### Searching crystals that contain scandium for a target effective electron mass

Among 10 crystals that contain scandium, we seek one whose effective electron mass equals 0.50 mₑ within 0.01 mₑ. The effective electron mass is computed with PW91 in GPAW 26.7.0, for a single candidate per run.

For each candidate, the band gap is known from previous calculations, as listed here.

| candidate | structure | band gap (eV) |
|---|---|---|
| KScHfSnO6 | Pm | 2.6 |
| YScAlN3 | P3m1 | 0.4 |
| ScGaAsP | P3m1 | 0.9 |
| ScAlInN3 | P3m1 | 1.7 |
| La2ScAlO6 | P4/mmm | 3.0 |
| Y2ScAlO6 | P4/mmm | 2.5 |
| ScAlGaN3 | P3m1 | 1.4 |
| Lu2ScAlO6 | P4/mmm | 2.7 |
| ScInN2 | R-3m | 1.9 |
| ScTaGe2O6 | Fm-3m | 1.6 |

For crystals that contain scandium, earlier results indicate that the effective electron mass is mostly larger when the band gap is larger. The next candidate is chosen with this in mind.

We begin with La2ScAlO6. Result: 0.65 mₑ. Since we are above the target, we move to a smaller band gap. Y2ScAlO6, at 2.5 eV, gives 0.50 mₑ. That meets the target of 0.50 mₑ, so the search stops with this crystal.